Goal: a band gap of 3.378 eV (tolerance 0.200 eV) among 15 crystals of space group R3 that contain oxygen. Method: RPBE in Quantum ESPRESSO, one candidate per run. All structures used here had first been relaxed with PBE.

Below, each candidate is shown with its mean atomic mass, known in advance.

| candidate | mean atomic mass (u) |
|---|---|
| ScGa2InO6 | 39.5 |
| Mn2InBiO6 | 53.0 |
| Li2TaNbO6 | 38.4 |
| NaLiTa2O6 | 48.8 |
| NaRu2BiO6 | 53.0 |
| KNaTaNbO6 | 43.2 |
| ScAlIn2O6 | 39.8 |
| AlFeBi2O6 | 59.7 |
| Mn2BiSbO6 | 53.7 |
| Li2NbBiO6 | 41.2 |
| MgZnSi2O6 | 24.2 |
| Al3InO6 | 29.2 |
| AlIn3O6 | 46.7 |
| Na2TaNbO6 | 41.6 |
| Sc3GaO6 | 30.1 |

Among crystals of space group R3 that contain oxygen, earlier results indicate that a higher mean atomic mass usually comes with a smaller band gap. This tells me which candidate to try.

My first calculation was for NaRu2BiO6. It gave 0.000 eV. The result is below the target. Next came Sc3GaO6, with a lower mean atomic mass of 30.1 u, which gave 4.315 eV. By a linear estimate from the last two results, the target corresponds to a mean atomic mass near 35.1 u. The closest candidate left is Li2TaNbO6, at 38.4 u. It gave 3.567 eV. This crystal is the one I was looking for.